Task: tune the biaxial strain in the (001) plane until TiPbO4 (Cmmm) has a mean nearest-neighbour distance of 1.976 Å, within 0.002 Å. All runs are LDA in VASP 6.6.1. The available settings are limited to -1.2, 0, +1.2 and +2.4 %, and the answer must be sought among these.

At -1.2 % the first run comes out at 1.970 Å. With the value too low and knowing that stretching a crystal usually moves its atoms apart, we step over to +1.2 %. That run gives 1.990 Å. The linear estimate says about -0.5 %. We ran the nearest available setting, 0 %, and got 1.980 Å. The target of 1.976 Å falls between the results for -1.2 % and 0 %, two neighbouring settings, but neither is within the tolerance. The closest is 0 %, at 1.980 Å. A straight line between the two results reaches 1.976 Å at about -0.5 %.